# Finding the strain along [001] under uniaxial stress at which Ta3W3N4 (P4mm) reaches a set volume per atom

This search looks for the strain along [001] under uniaxial stress at which the volume per atom of Ta3W3N4 (P4mm) equals 11.62 Å³ within 0.01 Å³. Each run is a PBEsol calculation in Quantum ESPRESSO. Only the following settings can be used for a run: 0, +0.75, +1.5 and +2.25 %.

The first run, at +0.75 %, gives 11.52 Å³. At this point the result was too low. It is known that stretching a crystal usually gives it more volume, so the next run used +1.5 % and gave 11.57 Å³. From the last two runs, a linear estimate gives roughly +2.25 %. I use +2.25 %, as close as the settings allow, and get 11.62 Å³. That is within the tolerance, so the search stops here.